Which biaxial strain in the (001) plane yields a minimum direct gap of 1.17 eV (within 0.01 eV) for GaN (zinc blende)? We answer with PBE calculations in CP2K 2026.2. Only 0, +0.8, +1.6 and +2.4 % are available as settings for the runs.

The first run, at 0 %, gives 1.45 eV. We start at the end of the available settings, and the value comes out too high. The remaining settings all lie on one side, so we take +0.8 % next and find 1.36 eV. Through the last two results, a straight line hits the target near +2.49 %. At +2.4 %, the nearest setting we can use, we get 1.17 eV. The search ends at +2.4 %, where the value of 1.17 eV meets the target, after three runs.